This search concerns 12 crystals of two elements, of which one with a density within 0.400 g/cm³ of 6.333 g/cm³ is to be found. Each candidate is evaluated separately in Quantum ESPRESSO 7.5 with PBEsol+D4. The candidates and their previously known mean atomic masses are as follows.

```
candidate   structure  mean atomic mass (u)
NbTe2       CdI2 type                 116.0
AgAu          WC type                 152.4
WMo              Cmmm                 139.9
MnPt3      Cu3Au type                 160.0
TiPd           P4/mmm                  77.1
PbO            P4/nmm                 111.6
CuPt             R-3m                 129.3
MoGe2          I4/mmm                  80.4
MnNi3      Cu3Au type                  57.8
SiTe2       CdI2 type                  94.4
PtSe2       CdI2 type                 117.7
TiAs        NiAs type                  61.4
```

Earlier results for crystals of two elements show that those with a higher mean atomic mass mostly have a higher density. This is used to guide the choice of candidates.

The search begins with NbTe2, giving 7.836 g/cm³. As the last result is too high, SiTe2, with a lower mean atomic mass (94.4 u), was calculated next and gave 6.190 g/cm³. A suitable crystal has been found in SiTe2, with 6.190 g/cm³, after two runs in total.